Finding the pressure that gives MgS (rock salt) the lattice parameter a we want

At which pressure does MgS (rock salt) reach a lattice parameter a of 5.028 Å, within 0.009 Å? I worked this out with PBEsol calculations in SIESTA. Keep in mind that the calculations can only be done at 0, 2.5, 5 and 10 GPa.

I started at 2.5 GPa, which gave 5.162 Å.

With the current value too high, and given that pressure usually shortens the lattice parameters, the sensible next step was 5 GPa. It produced 5.115 Å.

Drawing a straight line through the last two results puts the target near 9.6 GPa, so I went to the closest setting, 10 GPa, and got 5.034 Å.

That was close enough, so the search ended after three runs.